**Finding the share of Se replaced by Te at which Zn3HgSe4 (Cm) reaches a given lattice parameter c**

Consider Zn3HgSe4 (Cm). Calculations with PBEsol in VASP are used to find the share of Se replaced by Te at which its lattice parameter c equals 7.0601 Å, to within 0.0200 Å. We are restricted to the settings 0, 25, 50, 75 and 100 %, and no other runs can be performed.

A first calculation at 25 % yields 7.1823 Å.
That lies too high, but with only one result we cannot yet tell which way to move. A second run at 0 % gives 7.0519 Å.
That is close enough to 7.0601 Å to meet the tolerance, and the search is therefore finished.